Which of these 13 crystals that contain selenium has a maximum zone-centre phonon frequency without LO shift of 255.72 cm⁻¹, within 8.00 cm⁻¹? I calculated the maximum zone-centre phonon frequency without LO shift one candidate at a time with PET-MAD-S 1.6 in UPET 0.3.1.

Here is the volume per atom for each candidate, taken from earlier calculations.

| candidate | structure | volume per atom (Å³) |
|---|---|---|
| Li2ZnGeTe2Se2 | P1 | 26.476 |
| SnPb3Te2Se2 | R3m | 31.844 |
| Ga4CdSb4Se | R3m | 28.923 |
| Zn6Te5Se | P-3m1 | 22.683 |
| HfTiSe4 | Pc | 21.658 |
| GeSb2Te2Se2 | R3m | 27.245 |
| GaInTeSe | Fmmm | 28.733 |
| ScAlCu2SeS3 | P1 | 20.291 |
| Nb2SeS | P-6m2 | 16.593 |
| CdHg4Te3Se2 | C2/m | 26.646 |
| Cd6Te2SeS3 | P3m1 | 28.962 |
| Cu6TeSeS4 | P3m1 | 18.766 |
| HfWSe4 | Pc | 22.060 |

Past results on crystals that contain selenium point one way. A larger volume per atom usually comes with a lower maximum zone-centre phonon frequency without LO shift, and that helps decide what to try.

The first run is for Cu6TeSeS4: 344.41 cm⁻¹.

Too high. Going to a larger volume per atom, I picked Zn6Te5Se (22.683 Å³), which gives 158.50 cm⁻¹.

A straight line through the last two results puts the target at a volume per atom of about 20.635 Å³. Among the remaining candidates, ScAlCu2SeS3 comes nearest, at 20.291 Å³. It gives 426.63 cm⁻¹.

The last two results, joined by a straight line, point to a volume per atom of about 21.816 Å³. Among the candidates left, HfTiSe4 is nearest, with 21.658 Å³, and gives 259.74 cm⁻¹.

So this crystal is the one, and no further candidates need checking.